## Searching crystals that contain sulfur for a target reflectance at 589 nm

This search looks for a reflectance at 589 nm of 38.4 %, within 0.9 %, among 11 crystals that contain sulfur. Each candidate is calculated in turn with r2SCAN in VASP.

Earlier calculations give the minimum direct gap of each candidate, as listed below.

```
candidate          minimum direct gap (eV)
CuCSN (P6_3mc)                        2.71
ScAg2BiS4 (P2/m)                      1.64
Ga2TeSeS (Cc)                         2.34
BeS (P4_2/mnm)                        4.39
Ga2TeS2 (I4_1md)                      2.59
LaSO (Cmce)                           2.40
AlCuS2 (P6_3/mmc)                     1.98
AgGaS2 (I-42d)                        1.54
CuSiBiS (R3m)                         0.72
Mg3ZnS4 (P-43m)                       3.59
ScInAg2S4 (P2/m)                      1.81
```

In earlier results for crystals that contain sulfur, a larger minimum direct gap usually accompanies a lower reflectance at 589 nm. Candidates are chosen with this in mind.

The first candidate is Mg3ZnS4. Its reflectance at 589 nm comes out as 13.7 %. The value lies below the target, so we move to a smaller minimum direct gap. CuSiBiS has 0.72 eV and gives 38.8 %. The search is complete after two runs, as this crystal meets the target within the tolerance.